Crystals that contain indium: looking for a chosen shear modulus

The question now is which of 13 crystals that contain indium has a shear modulus of 15.39 GPa, to within 1.00 GPa. I calculate the shear modulus with PET-MAD-S 1.6 in UPET, one candidate at a time.

I start from the volume per atom of the candidates, which is known from earlier calculations:

| candidate | structure | volume per atom (Å³) |
|---|---|---|
| MgIn4CuS8 | F-43m | 21.7 |
| AlGa3InAs5 | Imm2 | 23.9 |
| GaIn2AuP4 | Pmm2 | 23.1 |
| Ga2In2SbAsP2 | Cm | 25.6 |
| In2Au | antifluorite | 23.7 |
| InAuPdSn | P3m1 | 21.2 |
| InCuAg2 | Pmm2 | 16.8 |
| AlIn4As4P | R3m | 26.7 |
| In2AgBiSe2 | I-4m2 | 31.3 |
| In2CS | R-3m | 16.8 |
| AlGa3In4Sb4As4 | R3m | 28.7 |
| AlGaInP3 | I4mm | 19.4 |
| In2BrF | P4/mmm | 29.9 |

Among crystals that contain indium, a larger volume per atom has mostly gone with a lower shear modulus in earlier results, so I let that steer the search. Starting with MgIn4CuS8, I get 24.11 GPa. Since the value lies above the target, I choose a crystal with a larger volume per atom. This is In2Au (23.7 Å³), which gives 15.17 GPa. That is within the tolerance, so this is the crystal I was looking for.